**Target band gap among films that contain oxygen**

Search over 9 films that contain oxygen for a band gap of 3.839 eV within 0.100 eV. Method: PBEsol in Quantum ESPRESSO, one candidate per run.

The table lists the mean nearest-neighbour distance of every candidate, as known from earlier calculations.

<table>
<tr><th>candidate</th><th>crystal structure</th><th>film</th><th>mean nearest-neighbour distance (Å)</th></tr>
<tr><td>MgTi2O5(001)</td><td>Cmcm</td><td>10.0 Å</td><td>1.840</td></tr>
<tr><td>IrO2(100)</td><td>rutile</td><td>11.2 Å</td><td>1.951</td></tr>
<tr><td>TaNbO5(010)</td><td>Cm</td><td>5.8 Å</td><td>1.869</td></tr>
<tr><td>ZrSiO4(100)</td><td>I-4m2</td><td>3.7 Å</td><td>1.764</td></tr>
<tr><td>LaYV2O8(100)</td><td>I-4m2</td><td>7.3 Å</td><td>1.804</td></tr>
<tr><td>Ca2CuCl2O2(100)</td><td>I4/mmm</td><td>9.6 Å</td><td>2.273</td></tr>
<tr><td>Sr2CuO3(010)</td><td>Immm</td><td>5.9 Å</td><td>2.098</td></tr>
<tr><td>LaScO3(001)</td><td>Pnma</td><td>5.6 Å</td><td>2.085</td></tr>
<tr><td>ZrTiO4(010)</td><td>P2_1/m</td><td>5.4 Å</td><td>1.862</td></tr>
</table>

Among films that contain oxygen, a larger mean nearest-neighbour distance has mostly gone with a smaller band gap in earlier results, and the choice follows this.

The first run, for IrO2(100), gives 0.000 eV. Too low, hence ZrSiO4(100), with mean nearest-neighbour distance 1.764 Å, which is smaller. It gives 3.786 eV. So this crystal is the one sought.